This section follows a search through 9 crystals of space group Pm-3m for a transverse speed of sound of 3.72 km/s, with a tolerance of 0.09 km/s, where each candidate was calculated in turn with MACE-MPA-0 in MACE 0.3.16. The table below lists the volume per atom of each candidate, as known from earlier calculations.

<table>
<tr><th>candidate</th><th>volume per atom (Å³)</th></tr>
<tr><td>MgZn3O4</td><td>10.079</td></tr>
<tr><td>CeZr3O8</td><td>11.958</td></tr>
<tr><td>La3ScN</td><td>27.553</td></tr>
<tr><td>Ba3PN</td><td>31.236</td></tr>
<tr><td>TiIn3N4</td><td>12.411</td></tr>
<tr><td>Sc4CN3</td><td>11.993</td></tr>
<tr><td>Na4ClF3</td><td>16.547</td></tr>
<tr><td>Ti3InN4</td><td>10.543</td></tr>
<tr><td>Sc3InO</td><td>17.956</td></tr>
</table>

For crystals of space group Pm-3m, previous results indicate that the transverse speed of sound is mostly lower when the volume per atom is larger, and the search made use of this.

The first calculation, for Na4ClF3, gives a transverse speed of sound of 2.85 km/s.

To raise the value, the search moves to a smaller volume per atom and takes Ti3InN4 (10.543 Å³), which gives 4.51 km/s.

Drawing a straight line through the last two points gives a volume per atom of roughly 13.400 Å³ for the target, and the nearest remaining candidate, TiIn3N4 (12.411 Å³), yields 3.29 km/s.

A linear estimate from the two latest results places the target near a volume per atom of 11.753 Å³, so CeZr3O8, whose volume per atom of 11.958 Å³ is the closest among those remaining, is next. It gives 3.66 km/s.

That matches 3.72 km/s within the tolerance, so this crystal is the one being looked for.